Goal: find one of 13 crystals that contain indium with a mean nearest-neighbour distance of 2.3333 Å, within 0.0400 Å. Candidates are calculated one by one with vdW-DF-C09 in SIESTA 5.4.2. The table lists the mean atomic mass of each candidate. These values are already known.

| candidate | structure | mean atomic mass (u) |
|---|---|---|
| GaInCu2O4 | P-3m1 | 46.95 |
| InAg7AuPb | Pm | 127.41 |
| InCuAgIr | Pmmm | 119.61 |
| GaIn2Te4 | P3m1 | 115.68 |
| Ga2In2AsN3 | R3m | 60.75 |
| Zn2In2S5 | P-3m1 | 57.86 |
| InS | P6_3/mmc | 73.44 |
| In2PN | P-4m2 | 68.66 |
| In2SbN | R3m | 91.35 |
| InB3SbN3 | Pmm2 | 38.88 |
| YIn3 | Cu3Au type | 108.34 |
| InSb3Se6 | R3m | 95.39 |
| InAg | CsCl type | 111.34 |

The search relies on a rule for crystals that contain indium. From earlier results, those with a higher mean atomic mass mostly show a larger mean nearest-neighbour distance.

1. First candidate: Ga2In2AsN3. Result: 2.0817 Å.
2. Too low. We pick a candidate with a higher mean atomic mass, InS (73.44 u). The result is 2.5484 Å.
3. A straight line through the last two results points to a mean atomic mass of about 67.59 u. So In2PN, with 68.66 u, is next. This gives 2.3161 Å.

This is the one that was looked for. The search stops after three runs.